# Finding the share of Ta replaced by Ti that gives TaC (rock salt) a chosen heat capacity at 300 K

Using PBEsol in VASP 6.6.1, we vary the share of Ta replaced by Ti for TaC (rock salt) until its heat capacity at 300 K comes to 17.71 J/(K·mol of atoms), within 0.08 J/(K·mol of atoms). We can run the calculations at 0, 25, 50, 75 and 100 %, and at no other settings.

Our first run is at 0 %. It yields 18.59 J/(K·mol of atoms). An extreme setting was used first, and the result was too high. The remaining candidates all lie on one side of it. Next is 50 %, with a result of 18.01 J/(K·mol of atoms). A straight line through the two latest results hits the target at about 76 %. The closest setting is 75 %, with a result of 17.73 J/(K·mol of atoms). That is close enough to the target of 17.71 J/(K·mol of atoms), and the search stops.